We have 11 crystals of three elements. We want one whose effective electron mass is 0.214 mₑ, give or take 0.030 mₑ. The effective electron mass comes from rev-vdW-DF2 calculations in VASP 6.6.1, one crystal after another. Each candidate's minimum direct gap has been calculated before. The values are listed below.

| candidate | structure | minimum direct gap (eV) |
|---|---|---|
| Hf2SnS6 | C2/m | 1.27 |
| BiIO | P4/nmm | 1.76 |
| Mo2TeSe3 | P3m1 | 1.05 |
| SnBi4Te7 | P-3m1 | 0.31 |
| WMo3Te8 | P-6m2 | 0.95 |
| ScB7N8 | Cmm2 | 2.28 |
| GaBN2 | Pmma | 2.24 |
| Pb3SeO6 | P2_1/m | 2.24 |
| Ge4TeSe3 | P4mm | 0.54 |
| CaPb2I6 | P3m1 | 2.29 |
| Ga2SeS | R3m | 1.04 |

Among crystals of three elements, earlier results link minimum direct gap and effective electron mass: those with a larger minimum direct gap mostly have a larger effective electron mass. This helps us pick.

We calculate WMo3Te8 first. It gives 0.491 mₑ. The result is above the target. Next: a crystal with a smaller minimum direct gap, namely SnBi4Te7 (0.31 eV). Result: 0.108 mₑ. A straight line through the last two results reaches the target at a minimum direct gap near 0.49 eV. The closest candidate still left is Ge4TeSe3 (0.54 eV), which gives 0.201 mₑ. So this is the crystal we were looking for.